## Finding the pressure at which NbC (rock salt) reaches a target Fermi velocity

Calculations with PBEsol in the unnamed code were used to determine the pressure at which NbC (rock salt) attains a Fermi velocity of 8.280 ×10⁵ m/s, within 0.010 ×10⁵ m/s. Within this study, runs can be made at 0, 1.5, 3 and 6 GPa and at no other setting.

We started at 0 GPa, which gives 8.190 ×10⁵ m/s.
1.5 GPa was tried next, because the first run, made at the end of the range of settings, gave a value that was too low and left candidates on one side only. It gave 8.222 ×10⁵ m/s.
Linear estimation from the last two results places the target near 4.2 GPa, so we ran 3 GPa, which yields 8.252 ×10⁵ m/s.
Moving further in the same direction, to 6 GPa, yields 8.312 ×10⁵ m/s.
Neither 3 GPa nor 6 GPa, which are neighbouring settings, gives a result within the tolerance, although the target of 8.280 ×10⁵ m/s lies between their values. The closest result is that of 3 GPa, namely 8.252 ×10⁵ m/s. A linear estimate between the two points gives about 4.4 GPa.

For completeness, the table below gives every run described above in chronological order.

| pressure (GPa) | mean Fermi velocity (×10⁵ m/s) |
|---|---|
| 0 | 8.190 |
| 1.5 | 8.222 |
| 3 | 8.252 |
| 6 | 8.312 |